# Li3N (P6/mmm): finding the biaxial strain in the (0001) plane that gives the wanted static permittivity

Goal for Li3N (P6/mmm): find the biaxial strain in the (0001) plane that gives a static permittivity of 10.1, to within 0.1. Runs are done in the unnamed plane-wave code at the r2SCAN level. Calculations are limited to -2, -1, 0, +1 and +2 %.

The first setting tried is 0 %, which gives 9.8.

Too low so far, and one run does not show which way to go. A second run at +2 % gives 10.5.

Straight-line estimate: +0.9 %. The run at +1 %, nearest to it, yields 10.1.

Close enough to 10.1. Stopped after three runs.